This search looks for the biaxial strain in the (001) plane that brings the volume per atom of AlGaSbAs (Pmm2) to 25.194 Å³, with a tolerance of 0.030 Å³, using SG4 calculations run in VASP. The available settings for this search are -2.4, -1.6, -0.8 and 0 %, so the answer has to be taken from these alone.

We begin at 0 %, which yields 25.612 Å³. Because stretching a crystal usually gives it more volume, a result that is too high tells us which side of the range to try next. We therefore choose -1.6 % and obtain 25.188 Å³. The search is therefore complete after two runs.